We want to find the pressure at which Si3SnC2 (I-4m2) has a density of 4.74 g/cm³, give or take 0.03 g/cm³. To get there we run PBE calculations in VASP 6.6.1. The list of possible settings is short: 0, 5, 10 and 20 GPa. Nothing outside that list can be run.

A first run at 0 GPa gives 4.03 g/cm³. The result is too low. It helps to recall that pressure raises the density. Following that, we try 10 GPa, which gives 4.41 g/cm³. If we draw a straight line through the last two points, it hits the target near 18.7 GPa. So we run at 20 GPa, the closest available setting, and get 4.72 g/cm³. Close enough, so no further runs are needed.